### Which of the crystals of space group P6/mmm comes closest to the wanted density

We want to find, among 11 crystals of space group P6/mmm, one whose density is 9.98 g/cm³ to within 0.50 g/cm³. Each candidate is calculated in turn with revPBE in VASP.

Each candidate's mean atomic mass is known in advance, as shown in the following table.

| candidate | mean atomic mass (u) |
|---|---|
| Ta | 180.9 |
| Rh | 102.9 |
| Lu | 175.0 |
| Ba | 137.3 |
| In | 114.8 |
| Ga | 69.7 |
| Se | 79.0 |
| V | 50.9 |
| W | 183.8 |
| Re | 186.2 |
| Ru | 101.1 |

Since earlier results for crystals of space group P6/mmm show that those with a higher mean atomic mass mostly have a higher density, we let the mean atomic mass guide which candidate comes next.

1. For In, the first candidate, the calculation yields 6.61 g/cm³.
2. Below target. A candidate with a higher mean atomic mass is taken: Ba, mean atomic mass = 137.3 u, giving 3.33 g/cm³.
3. Contrary to the rule of thumb, Ba takes us further from the target, which shows that the mean atomic mass alone does not decide the outcome. We carry on from here. Because the result is too low, we choose Re next, whose mean atomic mass of 186.2 u is higher. Its value is 20.22 g/cm³.
4. That is too high, so a crystal with a lower mean atomic mass is next: Lu, whose mean atomic mass is 175.0 u. It gives 9.65 g/cm³.

That matches the target of 9.98 g/cm³ closely enough, and this crystal is the one the search was after.